What we set out to find was the strain along [111] under uniaxial stress that brought the mean nearest-neighbour distance of NaLiS (half-Heusler) to 2.679 Å within 0.001 Å, using PBE calculations in VASP. Only the settings 0, +0.8, +1.6 and +2.4 % are admissible for the calculations.

To begin with we ran at 0 %, and the result was 2.688 Å. That first run, at the outermost setting, gave a value that was too high. Nothing lay past it, so we went the other way to +1.6 %, and the result was 2.670 Å. Going by a straight line through the two latest results, the target sat at roughly +0.80 %. The closest setting on offer was +0.8 %, which came out at 2.679 Å. This result was close enough to the target of 2.679 Å, and the search ended after three runs.

The table below lists every run described above, in the order they were made.

| strain (%) | mean nearest-neighbour distance (Å) |
|---|---|
| 0 | 2.688 |
| 1.6 | 2.670 |
| 0.8 | 2.679 |